Finding the shear strain between [110] and [001] that gives Ba2Sb (I4/mmm) a target mean nearest-neighbour distance

At what shear strain between [110] and [001] does the mean nearest-neighbour distance of Ba2Sb (I4/mmm) reach 3.5826 Å, within 0.0004 Å? We answer this with PBE calculations in SIESTA. The settings open to us are limited to 0, +1.8, +3.6 and +5.4 %.

A first calculation at 0 % yields 3.5857 Å. Starting from an extreme setting gave a value above the target. That leaves only the settings on one side, and +1.8 % comes next, at 3.5826 Å. That is within the tolerance of the target, so the search stops here.